## A target maximum zone-centre phonon frequency without LO shift among crystals that contain gold

Using SevenNet-0 in SevenNet 0.13.0, we calculate the maximum zone-centre phonon frequency without LO shift of 15 crystals that contain gold one by one until a value of 247 cm⁻¹, within 10 cm⁻¹, turns up.

The table below lists the mean nearest-neighbour distance for each candidate, taken from earlier calculations.

```
candidate,structure,mean nearest-neighbour distance (Å)
Au2PbSbP,Amm2,2.528
AlCoAu,P3m1,2.563
Au2PdPbO4,I-4m2,2.222
K2Au2I3F3,Fmm2,2.342
Al2Cu2Au3Sn2,P3m1,2.684
Cu3AuSn4,P2/m,2.661
Cu5AuBr6,P3m1,2.447
In5Ag4Au3,Cm,2.844
ScGaAu2S4,P-3m1,2.379
Zr3Au,Pm-3n,2.847
Ni2AuPtSi4,Pm,2.392
Li4AuPd3Pb4,C222,2.808
Ni2AuSi,Heusler,2.550
Zr2InAuO6,Pmm2,2.062
Zr5HfAgAu2,Fmm2,3.010
```

Earlier results for crystals that contain gold point to a trend. A larger mean nearest-neighbour distance mostly comes with a lower maximum zone-centre phonon frequency without LO shift, so we pick candidates accordingly. We start with Li4AuPd3Pb4. Its maximum zone-centre phonon frequency without LO shift comes out as 199 cm⁻¹. That's too low, so next is a crystal with a smaller mean nearest-neighbour distance: Al2Cu2Au3Sn2, at 2.684 Å. It gives 253 cm⁻¹. This crystal meets the target, and the search ends after two runs.